Finding the biaxial strain in the (11-20) plane that gives In2SbP (P3m1) a chosen density

The question here is at which biaxial strain in the (11-20) plane the density of In2SbP (P3m1) reaches 5.079 g/cm³, within 0.005 g/cm³. I answered it with MACE-MPA-0 calculations in MACE. The calculations can only be done at -0.5, 0, +0.5 and +1 %.

I started at +0.5 %. This gives 5.069 g/cm³. So far the result is too low. Since stretching a crystal usually lowers its density, the next setting should be 0 %. The run with 0 % gives 5.096 g/cm³. Between 0 % and +0.5 % there is no further setting. The target of 5.079 g/cm³ lies between their two results. Still, both are outside the tolerance. Of the two, +0.5 % comes closest with 5.069 g/cm³. A linear estimate gives about +0.31 % for the target.